## Locating the pressure at which K3NaCrCl6 (R-3m) attains a prescribed lattice parameter a

This section follows a search for the pressure that gives K3NaCrCl6 (R-3m) a lattice parameter a of 12.07 Å, within 0.07 Å, the lattice parameter a being calculated with MACE-MPA-0 in MACE. At our disposal are runs at the settings 0, 2, 4 and 8 GPa and at no others, and it is within this set that the answer has to be found.

We begin at 0 GPa, where the calculation gives 13.03 Å. It is known that pressure usually shortens the lattice parameters. With the current value too high, this fixes the side on which the search must continue, and the run with 2 GPa returned 12.47 Å.

A linear estimate from the last two results places the target at about 3.4 GPa, so the next run is made at 4 GPa, the closest setting available, and gives 12.10 Å. The value is within the tolerance, so the search stops at this point.